**The hunt for a set effective electron mass among crystals that contain aluminium**

There are 17 crystals that contain aluminium to choose from, and the target is an effective electron mass of 0.390 mₑ, within 0.020 mₑ. Each candidate gets its own PBE+D3(BJ) calculation in CP2K.

For every candidate, the minimum direct gap is known from previous calculations:

```
candidate    structure  minimum direct gap (eV)
Al5Sb4As           R3m                    0.485
AlIn2P3          I-4m2                    1.280
AlAgBr2Cl2          Cm                    2.458
Al5As3P2           R3m                    2.165
Al3InN4           P3m1                    1.389
Al3In5As4P4         Cm                    0.590
Al2O3             Ia-3                    5.501
AlPO4           P3_221                    5.880
Al2O3              R-3                    5.855
AlBP2            P-4m2                    0.719
GaAlN2             R3m                    2.652
LaAlTe3           P3m1                    0.384
SrAl2B2S7          R32                    2.434
AlGa2InO6           R3                    2.498
AlB7As8           Imm2                    0.444
AlCuS2           I-42d                    1.760
Al5Sb3As2        I-4m2                    0.912
```

For crystals that contain aluminium, earlier calculations suggest that the effective electron mass is mostly larger when the minimum direct gap is larger. The choice of candidates follows that trend.

To begin, AlIn2P3 is calculated. Its effective electron mass is 0.112 mₑ. To bring the value up, a crystal with a larger minimum direct gap is chosen: GaAlN2, at 2.652 eV. It gives 0.224 mₑ. Since the value is below the target, Al2O3 (Ia-3) follows, its minimum direct gap of 5.501 eV being larger. It returns 0.385 mₑ. This is the crystal the search was looking for, found after three runs.